At which biaxial strain in the (001) plane does the mean nearest-neighbour distance of TiNbCN (Cm) reach 2.154 Å, within 0.002 Å? This is answered with PBEsol calculations in VASP. Only the following settings can be run: -1.5, -0.75, 0, +0.75 and +1.5 %.

We start at 0 % and obtain 2.140 Å. The value so far is too low. Since stretching a crystal usually moves its atoms apart, the next setting should lie on the side that corrects this, so the next run uses +1.5 %. It gives 2.154 Å. The result falls within the tolerance. No further runs are needed.